## Nb2O5 (C2/c): setting the volume per atom by pressure

We look for the pressure that brings the volume per atom of Nb2O5 (C2/c) to 11.09 Å³ (tolerance 0.04 Å³), calculating with PBEsol in the unnamed code. The calculations can be run at -2, 0, 1.5, 3, 7.5 and 10 GPa and at no other settings.

At 1.5 GPa, the calculation gives 11.83 Å³.

The value so far is too high. Since pressure lowers the volume per atom, the next setting is 7.5 GPa, which gives 11.23 Å³.

A straight line through the last two runs reaches the target at about 8.9 GPa. The nearest available setting is 10 GPa, which gives 11.01 Å³.

The search ends without a match. The target of 11.09 Å³ falls between the results of the neighbouring settings 7.5 GPa and 10 GPa, and both miss it by more than the tolerance. 10 GPa comes closest, at 11.01 Å³. Linear interpolation puts the target near 9.1 GPa.

The runs discussed on this page are summarised in the table below, in the order they were made.

| pressure (GPa) | volume per atom (Å³) |
|---|---|
| 1.5 | 11.83 |
| 7.5 | 11.23 |
| 10 | 11.01 |